Pressure required for a target mean nearest-neighbour distance in SnO2 (Pa-3)

This search looks for the pressure that gives SnO2 (Pa-3) a mean nearest-neighbour distance of 2.080 Å, with a tolerance of 0.001 Å. All runs use PBE in GPAW. The available settings are limited to 0, 2, 4, 6 and 8 GPa.

The search starts at 0 GPa, which gives 2.106 Å. It is known that pressure usually brings the atoms closer together. The value so far being too high, 2 GPa was chosen next and gave 2.099 Å.

A linear estimate points to roughly 7.4 GPa, so the next run is at the nearest setting, 8 GPa. It gives 2.080 Å. This meets the target of 2.080 Å within the tolerance, and the search stops after three runs.

The following table gives every run described above, in order of execution.

| pressure (GPa) | mean nearest-neighbour distance (Å) |
|---|---|
| 0 | 2.106 |
| 2 | 2.099 |
| 8 | 2.080 |